This section searches 11 crystals that contain silicon for a crystal with a volume per atom of 25.81 Å³, to within 0.50 Å³. Each candidate in turn is calculated in the unnamed plane-wave code with r2SCAN. Already available for all candidates is the mean atomic mass, listed in the following table.

| candidate | mean atomic mass (u) |
|---|---|
| Si2GeN4 (Imma) | 26.4 |
| ZrTaSiC (R3m) | 78.1 |
| TiMoSi4 (P4/mmm) | 42.7 |
| Cu2HgSiSeS3 (Cm) | 66.4 |
| TiMoSi (Fmmm) | 57.3 |
| Ta2SiGe4Pb (P-42m) | 111.0 |
| SiGe4 (Imm2) | 63.7 |
| Si4GeC5 (I-4) | 24.5 |
| Ta2Si3Ge (P4mm) | 86.5 |
| Ni8Si7Ge (Pm) | 46.2 |
| Zr2TaSiC4 (P3m1) | 54.9 |

Previous results for crystals that contain silicon indicate that a higher mean atomic mass mostly comes with a larger volume per atom. Candidates are chosen with this in mind.

A first calculation, for TiMoSi, yields a volume per atom of 14.77 Å³. Being too low, the value points to a higher mean atomic mass. Accordingly, Ta2SiGe4Pb (111.0 u) is calculated next, giving 25.92 Å³. That matches the target of 25.81 Å³ within the tolerance, so this is the crystal that was looked for.